### Finding the pressure at which InAg3 (Cu3Au type) reaches a given volume per atom

The question is this. At which pressure does the volume per atom of InAg3 (Cu3Au type) reach 15.559 Å³, within 0.100 Å³? Calculations with PBEsol in GPAW will answer it. Runs are possible at 0, 5, 10, 15 and 20 GPa, and at no other setting.

The search starts at 0 GPa, which gives 17.686 Å³. The current value is too high. We recall that pressure lowers the volume per atom. This points to 5 GPa as the next setting, and the calculation gives 16.949 Å³. A linear estimate from the last two results points to about 14.4 GPa. We take the closest setting, 15 GPa, and obtain 15.916 Å³. The last two runs define a straight line. It meets the target at roughly 18.5 GPa. The closest setting available is 20 GPa, with a result of 15.519 Å³. The target of 15.559 Å³ is thus met. The search required four runs.